Among 16 crystals that contain palladium, one with a minimum direct gap of 2.362 eV (tolerance 0.100 eV) is sought. Each candidate is calculated separately, HSE06@PBE in GPAW. The crystal structures had been relaxed with PBEsol before these calculations. Each candidate's mean atomic mass is known in advance, as follows:

```
candidate  structure  mean atomic mass (u)
Nb2Pd3Se8       Pbam                    87
BaSrPdO3        Imm2                    63
K2PdS2          Immm                    50
MgPdF6           R-3                    31
Ca4PdO6         R-3c                    33
K2PdF4        P4/mmm                    37
Cs2PdI6       I4/mmm                   126
Li2PdH4       I4/mmm                    18
Cs2PdC2        P-3m1                    79
ZnPdP4            Pc                    49
Rb2PdC2        P-3m1                    60
Cs4PdPtC4      P-3m1                    88
Li2PdO2         Immm                    30
PdSeO4          C2/c                    42
CaPdF6           R-3                    33
K2PdC2         P-3m1                    42
```

The choice of candidates follows a trend seen earlier for crystals that contain palladium. Those with a higher mean atomic mass mostly have a smaller minimum direct gap.

The search starts at Li2PdH4, which gives a minimum direct gap of 3.227 eV.

The result is too high. Moving to a higher mean atomic mass, PdSeO4 at 42 u gives 3.258 eV.

The rule of thumb fails for PdSeO4: its result moved away from the target. So mean atomic mass is not the only factor. The search goes on. To bring the value down, BaSrPdO3 is chosen for its higher mean atomic mass (63 u). Result: 2.404 eV.

This crystal matches the target within the tolerance, which ends the search after three runs.